We want to find, among 11 films that contain nickel, one with a work function of 4.220 eV, give or take 0.050 eV. Candidates are calculated one after another with PBEsol in SIESTA.

Earlier calculations give the following mean nearest-neighbour distances for the candidates.

| candidate | crystal structure | film | mean nearest-neighbour distance (Å) |
|---|---|---|---|
| Al2InNi3Cu3(110) | – | 12 Å, In at the surface | 2.427 |
| Fe2Ni2Ru(110) | – | 8 Å, Ru at the surface | 2.365 |
| NiPdBi2(11-20) | P-3m1 | 4.3 Å | 2.598 |
| TiNiSi2(100) | Pmn2_1 | 3.8 Å | 2.362 |
| NiRuMo(100) | C2/m | 9.3 Å | 2.489 |
| FeNi2Pt(110) | Pmmm | 6.3 Å | 2.479 |
| Ni3Se2S(11-20) | – | 10 Å, S at the surface | 2.302 |
| NiCu2Ag(100) | I-4m2 | 3.7 Å | 2.461 |
| NiPtGe2(010) | P2_1/m | 3.6 Å | 2.428 |
| Al2GaNi3Cu3(110) | – | 12 Å, Ga at the surface | 2.424 |
| ZrTiNi2(010) | – | 10 Å, Ti at the surface | 2.493 |

Among films that contain nickel, a larger mean nearest-neighbour distance has mostly gone with a smaller work function in earlier results. We use this to choose the next candidate.

The first candidate is FeNi2Pt(110), and its work function comes out as 5.026 eV.

Since the value is too high, a crystal with a larger mean nearest-neighbour distance comes next. That is NiPdBi2(11-20), at 2.598 Å, and it yields 3.776 eV.

This is below the target, so we move to a crystal with a smaller mean nearest-neighbour distance, namely ZrTiNi2(010) (2.493 Å), which gives 3.413 eV.

Contrary to the rule of thumb, ZrTiNi2(010) takes us further from the target. The mean nearest-neighbour distance evidently does not decide everything, and we carry on. Since the value is too low, a crystal with a smaller mean nearest-neighbour distance comes next. That is NiRuMo(100), at 2.489 Å, and it yields 4.234 eV.

That makes this the crystal we were after, and the search is complete.